Crystals of space group P-3m1 with a prescribed formation energy

Problem: which of 15 crystals of space group P-3m1 has a formation energy of -2.40 eV/atom, within 0.10 eV/atom? The formation energy is calculated with SevenNet-l3i5 in SevenNet, one candidate at a time.

Previous calculations provide the mean nearest-neighbour distance of all candidates. They are collected in the following table.

| candidate | mean nearest-neighbour distance (Å) |
|---|---|
| Ti4Al2CN | 2.2854 |
| Hf2NbO6 | 2.1908 |
| ZnCoTe2 | 2.6678 |
| LaLuAl2O6 | 1.9513 |
| Sc2GaInO6 | 2.0880 |
| Ti3CN2 | 2.1282 |
| MnCrAs2 | 2.5239 |
| Mg3SeO2 | 2.3129 |
| Hf2SN2 | 2.2595 |
| Hf2TiC3 | 2.2634 |
| Nb7CrN8 | 2.2241 |
| GaIn2Sb3 | 2.9518 |
| MnPd9Pt2 | 2.7802 |
| MgZnCdO3 | 2.1919 |
| ZnSn2O3 | 2.3696 |

In earlier results for crystals of space group P-3m1, the mean nearest-neighbour distance and the formation energy mostly rise together: a larger mean nearest-neighbour distance, a higher formation energy. This trend guides the search among the candidates.

The search begins with GaIn2Sb3, which gives 0.01 eV/atom. The value is above the target. The next candidate, Mg3SeO2, has a smaller mean nearest-neighbour distance of 2.3129 Å and yields -1.88 eV/atom. Fitting a straight line to the last two results gives a mean nearest-neighbour distance of roughly 2.1371 Å. Of those left, Ti3CN2 (2.1282 Å) is nearest, and its value is -1.50 eV/atom. Ti3CN2 breaks the rule of thumb: its result is further from the target. Other factors than the mean nearest-neighbour distance matter here. The search continues. To lower the result, LaLuAl2O6 is taken next, with a smaller mean nearest-neighbour distance of 1.9513 Å. It gives -3.18 eV/atom. A straight line through the last two results puts the target at a mean nearest-neighbour distance of about 2.0334 Å. Of the remaining candidates, Sc2GaInO6 comes nearest (2.0880 Å). It gives -2.45 eV/atom. The tolerance is met, and the search ends with this crystal.